We looked for the biaxial strain in the (001) plane at which the density of Ba2TaBiO6 (Fm-3m) comes to 7.83 g/cm³, allowing a tolerance of 0.01 g/cm³. Each run used PET-OMAD-S in UPET 0.3.1. Bear in mind that we can only look at -0.8, 0, +0.8 and +1.6 %, since those are the settings for which runs can be done here.

At 0 %, the starting point, the result is 8.02 g/cm³.

The value so far is too high. Since stretching a crystal usually lowers its density, the next setting to try is +0.8 %, which gives 7.92 g/cm³.

A straight line through the last two runs reaches the target at about +1.52 %. The nearest available setting is +1.6 %, which gives 7.83 g/cm³.

This is within the tolerance of the target, so the search stops here after three runs.